Which of 12 crystals that contain indium has a Young's modulus of 167 GPa, within 10 GPa? To answer this, PET-OMAD-S calculations are run in UPET on one candidate after another. Earlier calculations provide the volume per atom of each candidate, and the table below summarises them.

```
candidate,volume per atom (Å³)
In2CuSn2 (I4/mmm),22.721
ScAl2In2N5 (I-4m2),13.079
GaIn3Sb3N (Pmm2),27.221
Sc2AlIn5 (I4/mmm),21.088
In5SbAs4 (Imm2),29.436
Sc3In2N5 (Immm),11.713
In2BP3 (P3m1),20.538
InCuO2 (P6_3/mmc),13.656
In2Cu3Au3 (Amm2),16.083
Ga4In3N7 (R3m),13.125
Y2ScInN4 (P4mm),13.151
KInSe2 (I4/mcm),27.640
```

Earlier results suggest a useful rule for crystals that contain indium: where the volume per atom is larger, the Young's modulus is mostly lower. The search followed this rule in choosing candidates.

The search begins with InCuO2, for which the calculation gives 88 GPa. This is too low, so a crystal with a smaller volume per atom is tried next: Sc3In2N5, whose volume per atom is 11.713 Å³. It gives 284 GPa. The last two results define a straight line that reaches the target at a volume per atom of about 12.873 Å³. Of the candidates not yet calculated, ScAl2In2N5 (13.079 Å³) is closest, and its result is 171 GPa. This value meets the target within the tolerance, so this crystal is the one being looked for.